On the maximum atomic spin moment of crystals that contain zinc and the search for a target value

Among 13 crystals that contain zinc, we seek one with a maximum atomic spin moment of 2.362 μB within 0.100 μB. The maximum atomic spin moment is calculated for one candidate at a time with PBE in the unnamed code. The following table gives the mean nearest-neighbour distance of the candidates, taken from previous calculations.

| candidate | mean nearest-neighbour distance (Å) |
|---|---|
| ZnCuSn2O6 (R3) | 2.06 |
| Zn2CrAl3S8 (R-3m) | 2.37 |
| Zn2RhRu (Heusler) | 2.62 |
| SrVZnO4 (I4mm) | 1.93 |
| MnZn3 (Cu3Au type) | 2.69 |
| Mn3Zn2Co6Sb (P-3m1) | 2.45 |
| MnZnS2 (Cm) | 2.35 |
| TiZnNiO4 (Imma) | 1.98 |
| ZnCuO2 (P-4m2) | 1.98 |
| ZnFe2Co (P4/mmm) | 2.56 |
| Mg2ZnCuO4 (Amm2) | 1.96 |
| Zn2Cr3AlS8 (R-3m) | 2.37 |
| MgZn4CuO6 (P3m1) | 1.99 |

For crystals that contain zinc, prior data suggest that the mean nearest-neighbour distance and the maximum atomic spin moment rise together: a larger mean nearest-neighbour distance mostly coincides with a larger maximum atomic spin moment. This relation is used to guide the search. The initial candidate, MnZnS2, returns a maximum atomic spin moment of 3.894 μB. The result being too high, the search proceeds to MgZn4CuO6, whose mean nearest-neighbour distance of 1.99 Å is smaller. It returns 0.310 μB. With the result too low, ZnCuSn2O6 is selected for its larger mean nearest-neighbour distance (2.06 Å). Its calculated value is 0.629 μB. The search ends without a crystal meeting the target of 2.362 μB. Given the computed values and the selection rule, a suitable crystal should have a mean nearest-neighbour distance in the range 2.06 Å to 2.35 Å, yet no untried candidate lies in that range. The nearest value, 3.894 μB, was obtained for MnZnS2.